This search covers 17 elemental crystals. The goal is a longitudinal speed of sound of 6.07 km/s within 0.20 km/s, and candidates are calculated one after another using WC in SIESTA.

From earlier calculations, the mean nearest-neighbour distance of each candidate is already known:

```json
[
  {"candidate": "Ti", "structure": "fcc", "mean nearest-neighbour distance (Å)": 2.8714},
  {"candidate": "Ge", "structure": "diamond", "mean nearest-neighbour distance (Å)": 2.4807},
  {"candidate": "Ta", "structure": "bcc", "mean nearest-neighbour distance (Å)": 2.8438},
  {"candidate": "Ni", "structure": "fcc", "mean nearest-neighbour distance (Å)": 2.4563},
  {"candidate": "Pd", "structure": "P6_3/mmc", "mean nearest-neighbour distance (Å)": 2.7411},
  {"candidate": "Sn", "structure": "diamond", "mean nearest-neighbour distance (Å)": 2.8454},
  {"candidate": "Au", "structure": "fcc", "mean nearest-neighbour distance (Å)": 2.9090},
  {"candidate": "C", "structure": "diamond", "mean nearest-neighbour distance (Å)": 1.5508},
  {"candidate": "Si", "structure": "diamond", "mean nearest-neighbour distance (Å)": 2.3660},
  {"candidate": "Fe", "structure": "bcc", "mean nearest-neighbour distance (Å)": 2.4276},
  {"candidate": "Mo", "structure": "bcc", "mean nearest-neighbour distance (Å)": 2.7208},
  {"candidate": "Se", "structure": "P3_221", "mean nearest-neighbour distance (Å)": 2.5054},
  {"candidate": "Co", "structure": "fcc", "mean nearest-neighbour distance (Å)": 2.4565},
  {"candidate": "Si", "structure": "P6_3/mmc", "mean nearest-neighbour distance (Å)": 2.3610},
  {"candidate": "Fe", "structure": "hcp", "mean nearest-neighbour distance (Å)": 2.3853},
  {"candidate": "Ag", "structure": "P6_3/mmc", "mean nearest-neighbour distance (Å)": 2.8742},
  {"candidate": "Sn", "structure": "I4/mmm", "mean nearest-neighbour distance (Å)": 3.3017}
]
```

We rely on a trend seen earlier for elemental crystals: where the mean nearest-neighbour distance is larger, the longitudinal speed of sound is mostly lower. This helps decide which candidate comes next.

Run 1: Fe (hcp), giving 8.03 km/s. Too high. We move to a crystal with a larger mean nearest-neighbour distance, namely Ge (2.4807 Å), which gives 5.03 km/s. Too low. We move to a crystal with a smaller mean nearest-neighbour distance, namely Ni (2.4563 Å), which gives 5.95 km/s. This crystal falls within the tolerance of the target, so the search ends with it.